# Pressure as a means of setting the mean nearest-neighbour distance of GaP (zinc blende)

At which pressure does the mean nearest-neighbour distance of GaP (zinc blende) reach 2.320 Å, within 0.003 Å? This was determined by MS2 calculations in GPAW. Results can be obtained at 0, 2, 4 and 8 GPa, but not at intermediate or further settings.

The first run, at 0 GPa, gives 2.378 Å. The result up to this point is too high. Given that pressure usually brings the atoms closer together, the setting 2 GPa is taken next, and it gives 2.362 Å.

The last two runs, joined by a straight line, point to approximately 7.3 GPa. At 8 GPa, the closest available setting, the value is 2.320 Å. The result is within the tolerance, so no further runs are needed. The search required three runs in total.

For reference, the runs are summarised below in the order of their execution.

| pressure (GPa) | mean nearest-neighbour distance (Å) |
|---|---|
| 0 | 2.378 |
| 2 | 2.362 |
| 8 | 2.320 |